# Steering Sc2GeTe3Se (Imm2) towards a target uniaxial stress through the strain along [010] under uniaxial stress

The question is simple: for which strain along [010] under uniaxial stress does the uniaxial stress of Sc2GeTe3Se (Imm2) come to 1.60 GPa, within a margin of 0.20 GPa? Calculations with PBE in CP2K supply the answer. The calculations can only be run at a fixed set of settings, however: -1.6, -0.8, +0.8 and +1.6 %.

A first calculation at +0.8 % comes out at 0.87 GPa. So far the value is too low. Since more stretching needs more tensile stress, the next setting to try is +1.6 %, which gives 1.67 GPa. The result is within the tolerance, so the search finishes after two runs. Exactly 1.60 GPa would come at roughly +1.530 %, to judge by interpolating between the runs.